# WMoSe4 (P-6m2): the biaxial strain in the (0001) plane at which a target minimum direct gap is reached

The minimum direct gap of WMoSe4 (P-6m2) is to be brought to 1.28 eV, within 0.01 eV, by choice of the biaxial strain in the (0001) plane. Runs at several settings are calculated with rev-vdW-DF2 in CP2K. The crystal structures had been relaxed with PBE+D3(BJ) before these calculations. No settings other than 0, +0.5, +1 and +1.5 % are accessible for the runs.

At 0 %, a value of 1.34 eV is found in the first run. Too high a value was returned by the first run, made at an extreme setting. This left settings on a single side, of which +1 % was taken next. It gave 1.24 eV. About +0.60 % is obtained as a linear estimate from the last two runs. +0.5 % is the nearest setting available, and 1.29 eV is found there. With this, the target of 1.28 eV is met within the tolerance, and the search is ended.